Among 13 crystals that contain vanadium, which one reaches a shear modulus of 74.71 GPa within 1.00 GPa? CHGNet 0.3.0 calculations in the chgnet package test one candidate at a time. Earlier calculations give the volume per atom of each candidate:

```
candidate   structure  volume per atom (Å³)
Li2NbVO6          R-3                 10.40
Ta3VO8           P2/m                 12.20
NbVIr2O8         Immm                 11.34
Ca2ScVO6       P2_1/c                 11.92
Li2NbVO6           R3                 10.46
HfVO4          Pmn2_1                 13.02
TaNbVMoO8        Cmm2                 12.09
K2La2V3O10     I4/mmm                 13.32
TaNb2VO8          P-1                 12.15
TaNbV2O8          P-1                 11.57
TiV3O8           P2/m                 10.41
Ta2NbVO8         Cmm2                 12.11
Cs3ScV2O8       P-3m1                 18.83
```

For crystals that contain vanadium, earlier results link a larger volume per atom to a lower shear modulus in most cases. The choice of the next candidate follows this trend. First comes Ca2ScVO6. Its shear modulus is 58.03 GPa. The result is too low. A crystal with a smaller volume per atom follows, Li2NbVO6 (R-3) at 10.40 Å³, and gives 74.89 GPa. This is the crystal that was looked for, and the search stops here.